Among 13 crystals of space group P4mm, one with an elastic constant C11 of 363 GPa, within 10 GPa, was searched for by calculating candidates one by one with PET-MAD-S 1.6 in UPET 0.3.1. Earlier calculations provide the mean nearest-neighbour distance for every candidate, as given below.

| candidate | mean nearest-neighbour distance (Å) |
|---|---|
| TiAlIrRu | 2.61 |
| TiTaZnPt | 2.74 |
| ReMoO6 | 1.82 |
| Rb2Na2PBr | 3.08 |
| ZrHfN2 | 2.26 |
| SrHfCu2Sb4 | 2.86 |
| CsTlBrF | 2.85 |
| Nb2W2CN | 2.15 |
| K2Na2PBr | 2.99 |
| LaYGa4Pt4 | 2.64 |
| Ba2VSbN4 | 2.16 |
| Cs2Na2PBr | 3.16 |
| Ta2NbRu4W | 2.71 |

Earlier results for crystals of space group P4mm show that those with a larger mean nearest-neighbour distance mostly have a lower elastic constant C11, and this trend guided the choice of candidates.

Starting with Ta2NbRu4W, we obtain an elastic constant C11 of 340 GPa. The result falls short of the target. Moving to a smaller mean nearest-neighbour distance, we calculated LaYGa4Pt4 (2.64 Å) and obtained 135 GPa. Contrary to expectation, LaYGa4Pt4 brought the result further away. Other factors besides the mean nearest-neighbour distance play a role, and the search goes on. Being too low, the value calls for a smaller mean nearest-neighbour distance. For Nb2W2CN, with 2.15 Å, the result is 404 GPa. From the last two results, a straight line meets the target at a mean nearest-neighbour distance of roughly 2.22 Å. Among those left, ZrHfN2 is nearest with 2.26 Å, and its result is 385 GPa. Next, TiAlIrRu was chosen for its larger mean nearest-neighbour distance of 2.61 Å, since the previous value was too high. It yields 360 GPa. The search among crystals stopped here, with the sought crystal identified after five runs.